We are looking among 10 crystals of the CdI2 type for one with a Fermi velocity of 7.9 ×10⁵ m/s, give or take 0.2 ×10⁵ m/s. Candidates are calculated one by one with MS2 in GPAW. The crystal structures had been relaxed beforehand with PBEsol.

The table gives the mean atomic mass of each candidate, which is known in advance.

```
candidate  mean atomic mass (u)
Ti2O                       37.2
WMo2                      125.2
Ti2Se                      58.2
TaMo2                     124.3
Ti2S                       42.6
Co2Ir                     103.4
Ti2N                       36.6
NbMo2                      94.9
NiTe2                     104.6
MnCo2                      57.6
```

For crystals of the CdI2 type, earlier results point to a trend: the mean atomic mass and the Fermi velocity mostly rise together. So a higher mean atomic mass suggests a higher Fermi velocity, and we pick accordingly.

First up is Ti2O, with a Fermi velocity of 4.1 ×10⁵ m/s.

We fell short, so the next pick has a higher mean atomic mass. That is Co2Ir, with 103.4 u, giving 3.4 ×10⁵ m/s.

That went the wrong way. Co2Ir does not follow the rule of thumb, which tells us mean atomic mass is not all that counts. On with the search. We fell short, so the next pick has a higher mean atomic mass. That is WMo2, with 125.2 u, giving 7.8 ×10⁵ m/s.

The search is done, since this crystal is the match. Total: three runs.